Here we search for the strain along [11-20] under uniaxial stress that gives GaP (wurtzite) a minimum direct gap of 2.166 eV, within 0.002 eV, using HSE06@PBE in GPAW 26.7.0. Before these calculations, the structures had been relaxed with a different method, PBEsol. Only the settings -1, -0.5, 0, +0.5 and +1 % are available for runs.

We start at 0 % and get 2.162 eV. The value is too low. With only one run we cannot yet tell which direction raises it, so a second run follows at +1 %: 2.049 eV. Since the result got worse, the next run goes the other way, to −0.5 %, which gives 2.172 eV. Neither −0.5 % nor 0 % lands within the tolerance, although their results lie on either side of 2.166 eV. Of the two, 0 % comes closest, with 2.162 eV. Linear interpolation suggests the target would be met at about −0.20 %.

The runs described above appear below in the same order as they were made.

| strain (%) | minimum direct gap (eV) |
|---|---|
| 0 | 2.162 |
| 1 | 2.049 |
| −0.5 | 2.172 |